Among 14 crystals of four elements, a crystal with an effective electron mass of 1.748 mₑ, within 0.070 mₑ, is sought. Candidates are calculated one after another with rVV10, using VASP.

The following table gives, for each candidate, the band gap taken from earlier calculations.

\begin{tabular}{lr}
\hline
candidate & band gap (eV) \\
\hline
GeBiSbTe4 (R-3m) & 0.4 \\
H4SeCN2 (P-42\_1m) & 3.1 \\
TeH4CN2 (Pnma) & 2.3 \\
Sc3GeSbS7 (P3m1) & 0.8 \\
Al2GaIn2N5 (R3m) & 0.6 \\
H4CSN2 (P2\_12\_12) & 2.9 \\
SrMoGeO6 (P312) & 1.8 \\
Sn4TeSeS2 (Pm) & 0.5 \\
Pd2SiGeS6 (Cm) & 1.0 \\
H15C14SO (P-1) & 0.6 \\
H4CN2O (P-42\_1m) & 4.7 \\
ScBiSb2Te6 (Cm) & 0.6 \\
H4CSN2 (P-42\_1m) & 3.5 \\
Ge4PbTe4S (R3m) & 0.7 \\
\hline
\end{tabular}

Earlier results show a trend for crystals of four elements: those with a larger band gap mostly have a larger effective electron mass. Candidates are chosen with this in mind.

For Sn4TeSeS2, the first candidate, the result is 0.340 mₑ. Since the value falls short of the target, the next candidate should have a larger band gap. The calculation for H4CSN2 (P-42_1m), whose band gap is 3.5 eV, gives 1.744 mₑ. The crystal thus meets the target of 1.748 mₑ, and the search concludes.